At which strain along [100] under uniaxial stress does the minimum direct gap of GeSn3O8 (C2/m) come to 1.036 eV, within 0.010 eV? Calculations with MS2 in VASP are used to answer this. Before these calculations, the crystal structures were relaxed with PBE. Calculations are available only at the following settings: -4.5, -3, -1.5 and 0 %.

Starting at 0 %, the result is 0.916 eV. The first run was made at a setting at one end of the range, and its value was too low, so only settings on one side remain. The next run therefore uses -3 %, which gives 1.038 eV. That is close enough to 1.036 eV, and no further runs are made. In total two runs were needed.